Choice of biaxial strain in the (001) plane for a target in-plane stress in AlGa7As5P3 (Pm)

The task in this entry is to find the biaxial strain in the (001) plane at which the in-plane stress of AlGa7As5P3 (Pm) comes to 2.990 GPa, with a tolerance of 0.300 GPa. I use PBEsol in VASP. I can only run calculations at the following settings: -2, -1, +1 and +2 %.

I start at -2 % and obtain -3.717 GPa. The value so far is too low. Since more stretching needs more tensile stress, I move to +1 %, which gives 1.661 GPa.

A linear estimate from the last two runs puts the target near +1.7 %. I run at +2 %, the closest available setting, and get 3.192 GPa. This result lies close enough to 2.990 GPa, and the search ends after three runs.